**Finding the strain along [110] under uniaxial stress at which Ti2Ga2GeSn (P4mm) has the desired transverse strain**

Calculations with PBEsol, run in GPAW 26.7.0, are used to find the strain along [110] under uniaxial stress that gives Ti2Ga2GeSn (P4mm) a transverse strain of -0.168 % within 0.020 %. Only the settings -1, -0.5, +0.5 and +1 % are available for runs.

The initial run at +0.5 % gives a value of -0.084 %. It is known that a crystal that is stretched in one direction usually shrinks across it. With the current value too high, this points to +1 % as the next setting, which gives -0.170 %. The result lies within the tolerance of the target value, so the search is complete after two runs. Interpolating between the runs gives about +0.988 % for a value of exactly -0.168 %.